**Finding the strain along [1-100] under uniaxial stress that gives TiCr3O6 (R3) a prescribed mean nearest-neighbour distance**

The question to be answered is at which strain along [1-100] under uniaxial stress the mean nearest-neighbour distance of TiCr3O6 (R3) reaches 1.9483 Å, within 0.0004 Å. It is answered by calculations with PBEsol in the unnamed plane-wave code. The settings at which a calculation may be performed are restricted to -2, -1, 0, +1 and +2 %.

First, the calculation is carried out at +2 %. The result is 1.9501 Å. The next setting is fixed by the observation that stretching a crystal usually moves its atoms apart. As the present value is too high, the run is made at +1 %. It gives 1.9494 Å. From a linear estimate based on the last two results, the target should be reached near −0.6 %. The run is therefore made at −1 %, the closest setting available, and 1.9441 Å is obtained. The target is bracketed by the runs at −1 % and +1 %. At 0 %, which lies in between, a value of 1.9483 Å is obtained. Since this lies within the tolerance, no further run is needed.